Finding the share of Mo replaced by W that gives Mo (bcc) a chosen density of states near the Fermi level

The share of Mo replaced by W is varied for Mo (bcc). The aim is a density of states near the Fermi level of 0.643 states/eV per atom, with a tolerance of 0.007 states/eV per atom. FLEUR MaX-R8.1 computes each run with WC. A separate relaxation with PBEsol gave the crystal structures. The available settings are 0, 25, 50, 75 and 100 %. No others can be used.

A run at 75 % comes first. It returns 0.532 states/eV per atom. The result falls short of the target. We need a second point to see the trend. At 100 %, the value is 0.500 states/eV per atom. The last step went the wrong way. So the next run is at 50 %, on the other side. It gives 0.541 states/eV per atom. Right direction, too small a step. The next run goes further, to 25 %. It returns 0.603 states/eV per atom. The linear estimate from the last two runs is about 9 %. We run the nearest setting, 0 %. The result is 0.646 states/eV per atom. This is close enough. The search is complete after five runs.